To find a crystal with an ionisation energy of 6.72 eV (within 0.05 eV) among 13 films that contain indium, I ran RPBE calculations in GPAW 26.7.0, one candidate after another. The crystal structures themselves come from an earlier relaxation with PBEsol. From earlier calculations, the band gap of each candidate is as follows:

| candidate | crystal structure | film | band gap (eV) |
|---|---|---|---|
| ScAlIn2N4(11-20) | – | 7 Å, Al at the surface | 1.5 |
| In2SeS(100) | Pmn2_1 | 4.0 Å | 1.3 |
| AlIn2P3(010) | Imm2 | 6.1 Å | 0.7 |
| AlGa3In2N6(10-10) | P31m | 14.8 Å | 1.3 |
| In2SbN(11-20) | R3m | 3.9 Å | 1.1 |
| AlInAsP(010) | Cc | 8.2 Å | 1.4 |
| GaInSbP(11-20) | R3m | 8.4 Å | 0.9 |
| GaInTe5(100) | I-4 | 7.9 Å | 1.3 |
| In2SbP(11-20) | R3m | 6.6 Å | 0.4 |
| InAlN2(110) | P4/mmm | 8.8 Å | 0.6 |
| Al5Ga3In2N10(11-20) | – | 8 Å, In at the surface | 1.4 |
| Ga3InO6(100) | – | 12 Å, In at the surface | 2.2 |
| YScIn2N4(11-20) | – | 7 Å, Y at the surface | 1.3 |

Past results for films that contain indium show the band gap and ionisation energy rising together for the most part, with a larger band gap generally meaning a higher ionisation energy. That shaped the order of the search.

1. For GaInTe5(100), the first candidate, the ionisation energy came out as 5.23 eV.
2. That is too low, so the next candidate had a larger band gap: ScAlIn2N4(11-20), at 1.5 eV. It gave 5.43 eV.
3. The value falls short, which calls for a larger band gap. Ga3InO6(100), with 2.2 eV, gave 6.71 eV.

So this is the crystal in question, and the search ended after three runs.